Calculations with PET-MAD-S 1.6 in UPET are made one candidate at a time to find which of 13 crystals that contain copper has an elastic constant C33 of 120.49 GPa, within 10.00 GPa.

For each candidate, the volume per atom from previous calculations is given in the table below.

\begin{tabular}{lr}
\hline
candidate & volume per atom (Å³) \\
\hline
CuAgBr2 (R3m) & 25.9 \\
AlCuPt2 (I-4m2) & 14.1 \\
AlCuAg2 (I-4m2) & 15.1 \\
In2CuBiSe2 (I-4m2) & 28.7 \\
NbCuPtRu (P4mm) & 14.7 \\
GaCd2CuS4 (I-42m) & 21.8 \\
Al3CuPt (P3m1) & 15.4 \\
NbCu6Mo (P-6m2) & 12.9 \\
LiCu4As2P (P4/mmm) & 18.8 \\
Al3Cu3N2F6 (P-4m2) & 10.3 \\
Al2CuAgS4 (I-4) & 19.8 \\
Tl5CuSe8 (P-42m) & 29.4 \\
MgCuSe2 (P3m1) & 23.3 \\
\hline
\end{tabular}

In earlier results for crystals that contain copper, the elastic constant C33 is mostly lower when the volume per atom is larger. This relation is used to select the next candidate.

Candidate 1 is In2CuBiSe2, and the result is 59.87 GPa. Since the value falls short of the target, a crystal with a smaller volume per atom is chosen next. This is CuAgBr2, at 25.9 Å³, which gives 66.53 GPa. This is below the target, so the next candidate has a smaller volume per atom: GaCd2CuS4, with a volume per atom of 21.8 Å³. It gives 90.90 GPa. Linear estimation from the last two results places the target near a volume per atom of 16.8 Å³. The closest remaining candidate is Al3CuPt, at 15.4 Å³, which gives 309.99 GPa. Drawing a straight line through the two latest results gives a volume per atom of roughly 20.9 Å³. Among the candidates left, Al2CuAgS4 (19.8 Å³) is closest and gives 93.37 GPa. A straight line through the last two results puts the target at a volume per atom of about 19.2 Å³. Of the remaining candidates, LiCu4As2P comes nearest (18.8 Å³) and gives 124.06 GPa. This crystal therefore meets the criterion, and the search stops after six runs.